Calculations with Stillinger-Weber (LAMMPS 22 Jul 2025) were used to establish which strain along [110] under uniaxial stress brings the density of ZnSe (zinc blende) to 5.216 g/cm³, with a tolerance of 0.006 g/cm³. At 0, +1.5, +3 and +4.5 %, and at no other setting, runs could be performed.

At +1.5 %, the initial value is 5.232 g/cm³.

The value obtained so far is too high. Since stretching a crystal usually lowers its density, the next run uses +4.5 %, which gives 5.175 g/cm³.

From a straight line through the two most recent results, the target should be met at roughly +2.3 %. At +3 %, the nearest available setting, the result is 5.202 g/cm³.

For the neighbouring settings +1.5 % and +3 %, the results lie on either side of 5.216 g/cm³, yet neither is close enough. The search therefore ends without a match. The nearest result, 5.202 g/cm³, belongs to +3 %, and a linear estimate puts the target at about +2.3 %.